Finding the biaxial strain in the (10-10) plane that gives MgZn2O3 (P3m1) a target strain normal to the plane

The question here is at which biaxial strain in the (10-10) plane the strain normal to the plane of MgZn2O3 (P3m1) reaches 1.731 %, within 0.300 %. We answer it with PBEsol calculations in VASP 6.6.1. The settings available for a run are -3, -1.5, +1.5 and +3 %, and nothing in between.

Our first setting is +1.5 %, which gives -1.609 %. The result so far is too low. Since a crystal that is stretched in a plane usually gets thinner across it, the next run moves to -1.5 %, which gives 1.663 %. Since the value is within the tolerance, the workflow stops at this point.